Which of 9 crystals that contain indium has a transverse speed of sound of 1.6 km/s, within 0.1 km/s? Candidates are calculated one by one with rev-vdW-DF2 in CP2K. Mean atomic mass, already available, per candidate:

| candidate | structure | mean atomic mass (u) |
|---|---|---|
| YAl2InN4 | P-42m | 39.2 |
| Ta3InC | Pm-3m | 133.9 |
| Ti3InC | Pm-3m | 54.1 |
| InN | wurtzite | 64.4 |
| In2BP3 | I-4m2 | 55.6 |
| InSb | zinc blende | 118.3 |
| Mg2AlIn | P2/m | 47.6 |
| ScInN2 | P3m1 | 46.9 |
| In3AsP2 | I-4m2 | 80.2 |

Earlier results for crystals that contain indium show that a higher mean atomic mass mostly comes with a lower transverse speed of sound. This guides the choice of candidate.

First candidate: YAl2InN4. Transverse speed of sound: 3.4 km/s. Result too high. Next candidate InSb, mean atomic mass 118.3 u, higher than before. Result 1.8 km/s. Line through the last two results: mean atomic mass ≈ 128.2 u. Nearest candidate left is Ta3InC at 133.9 u. It gives 0.4 km/s. After three runs, the search stops here. The trend in the results and the search rule place the wanted mean atomic mass between 118.3 u and 133.9 u, and no untried crystal has a value there. The nearest was InSb's, at 1.8 km/s.